Screening crystals that contain antimony for a target bulk modulus

Which of 13 crystals that contain antimony has a bulk modulus of 25.6 GPa, within 0.9 GPa? To answer this, the bulk modulus of one candidate after another is calculated with PET-OMat-S+D3(BJ) in UPET.

The mean nearest-neighbour distance of each candidate is already known from earlier calculations and is listed in the table below.

\begin{tabular}{lrr}
\hline
candidate & structure & mean nearest-neighbour distance (Å) \\
\hline
Bi2Sb2Te5Se & P2/m & 3.03 \\
AlIn3Sb2P2 & Amm2 & 2.56 \\
BiSbSe2S & R3m & 2.81 \\
Sb6Te7Se2 & C2/m & 2.93 \\
In3Sb3Te5Se4 & Cm & 2.85 \\
Sc2Sb2Te3S3 & Cm & 2.65 \\
AlGa2Sb2As & Imm2 & 2.57 \\
BaSbBr & Fdd2 & 3.11 \\
Al3Tl3Sb2AsP3 & P31m & 2.48 \\
BiSb3Te6 & C2/m & 3.02 \\
Mg2Ge2SbAs3 & C2 & 2.51 \\
Mg2ZnAl3Sb3Te3 & Cm & 2.67 \\
Sb4Te3S3 & C2/m & 2.77 \\
\hline
\end{tabular}

Earlier results for crystals that contain antimony show that those with a larger mean nearest-neighbour distance mostly have a lower bulk modulus. This trend guides the choice of the next candidate.

For Al3Tl3Sb2AsP3, the first candidate, the result is 54.2 GPa. Since the last result is too high, Bi2Sb2Te5Se is chosen next for its larger mean nearest-neighbour distance of 3.03 Å. The calculation gives 39.2 GPa. To bring the value down toward the target, we move to a larger mean nearest-neighbour distance with BaSbBr, whose mean nearest-neighbour distance is 3.11 Å. Its result is 26.1 GPa. The result falls within the tolerance, so this crystal is the one sought, found after three runs.